Tuning the minimum direct gap of GaP (zinc blende) by biaxial strain in the (001) plane

The question was at which biaxial strain in the (001) plane the minimum direct gap of GaP (zinc blende) reached 1.646 eV, within 0.030 eV. I answered it with calculations using PBEsol in GPAW. Runs were possible at 0, +1.2, +2.4 and +3.6 % and at no other settings.

The starting point was +3.6 %, and the run there gave 1.116 eV. The result from the first run, made at an end setting, was too low. Because no setting existed past that end, the search could only continue in one direction, and +1.2 % gave 1.478 eV.

The last two runs, joined by a straight line, pointed to about +0.1 %. The closest setting I could use was 0 %, and it gave 1.667 eV. The result was within the tolerance, which ended the search after three runs.

For reference, these were all the runs, in the order they were done:

```
strain (%)  minimum direct gap (eV)
3.6                           1.116
1.2                           1.478
0                             1.667
```